## Locating the biaxial strain in the (0001) plane at which MgI2 (CdI2 type) attains a target mean nearest-neighbour distance

This search seeks the biaxial strain in the (0001) plane for which MgI2 (CdI2 type) has a mean nearest-neighbour distance of 2.911 Å, with a tolerance of 0.001 Å. Each run is a CHGNet 0.3.0+D3(BJ) calculation performed in the chgnet package. Within this study, a crystal can be evaluated at -1.2, 0, +1.2 and +2.4 % only.

The first run, at -1.2 %, gives 2.896 Å. The result up to this point is too low. Given that stretching a crystal usually moves its atoms apart, the setting 0 % is examined next. It gives 2.903 Å. The last two results, joined by a straight line, point to about +1.4 %. Calculation at the nearest available setting, +1.2 %, returns 2.911 Å. This agrees with the target of 2.911 Å within the tolerance, and the search ends after three runs.